I used SCAN in VASP 6.6.1 to find which of 10 crystals of space group I4/mmm that contain arsenic reaches a density of 6.900 g/cm³. The tolerance was 0.060 g/cm³, and each run covered one candidate.

The mean atomic mass is already known for each candidate. Here it is:

| candidate | mean atomic mass (u) |
|---|---|
| SrFe2As2 | 69.83 |
| SrNi2As2 | 70.97 |
| BaRh2As2 | 98.60 |
| BaFe2As2 | 79.77 |
| CaFe2As2 | 60.32 |
| As2SeO2 | 52.16 |
| BaNi2As2 | 80.91 |
| KFe2As2 | 60.13 |
| CaNi2As2 | 61.46 |
| BaRu2As2 | 97.86 |

I went by a trend seen in earlier results for crystals of space group I4/mmm that contain arsenic. Those with a higher mean atomic mass mostly have a higher density. The search began with BaRh2As2. That gives 7.758 g/cm³. That is too high. So the next candidate has a lower mean atomic mass: BaFe2As2, at 79.77 u. It gives 6.896 g/cm³. This is the one. The search among the crystals stops here.